### Choosing the biaxial strain in the (001) plane at which TiGeO4 (P-42_1m) attains a required volume per atom

At which biaxial strain in the (001) plane does the volume per atom of TiGeO4 (P-42_1m) reach 10.46 Å³, to within 0.02 Å³? Calculations with PBE in VASP are used to find out. The choice of settings is limited to -1.6, -0.8, 0, +0.8 and +1.6 %, and no further values can be calculated.

The search starts at 0 %. The result there is 10.24 Å³. The value so far is too low. Since stretching a crystal usually gives it more volume, the next setting to try is +1.6 %, which gives 10.46 Å³. The result falls within the tolerance, so no further runs are needed. In all, two runs were made.